The question is at which share of Cl replaced by H the maximum zone-centre vibration frequency of LiCl (rock salt) equals 517.28 cm⁻¹, to within 40.00 cm⁻¹. It is answered by PBE calculations carried out in Quantum ESPRESSO. Runs are available only at the following settings: 0, 25, 75 and 100 %.

At 100 %, the calculated value is 1032.06 cm⁻¹.

First run: boundary setting, value too high. Consequently only one direction is open. The next run, with 75 %, returns 771.53 cm⁻¹.

The target has not yet been reached in the direction of the last step, so the setting is moved further, to 25 %. Result: 519.37 cm⁻¹.

The result agrees with the target of 517.28 cm⁻¹ within the tolerance. The search is complete after three runs.